Tuning the lattice parameter c of Ta2O5 (Pmmn) by share of Ta replaced by Cr

For Ta2O5 (Pmmn), the share of Ta replaced by Cr is varied until the lattice parameter c is 3.869 Å within 0.001 Å. All runs use r2SCAN+rVV10 in the unnamed plane-wave code. Calculations can be run at 0, 6.25, 12.5 and 25 % only.

First run at 25 %: 3.903 Å. Because the first run, at the end of the range, already came out too high, the search moves to the remaining side and continues with 6.25 %: 3.869 Å. This is within the tolerance. The search is complete after two runs.